Using PBE in VASP 6.6.1, I looked for the pressure at which the minimum direct gap of Na2Te (antifluorite) equals 2.46 eV to within 0.03 eV. I could only run the calculations at 0, 2, 4 and 6 GPa, so the answer has to come from those settings.

At 0 GPa, the result is 2.04 eV.

Because I had started at an extreme setting and fallen short, there was only one direction left to go. I moved to 4 GPa and obtained 2.46 eV.

That result lies within the tolerance, so two runs were all it took.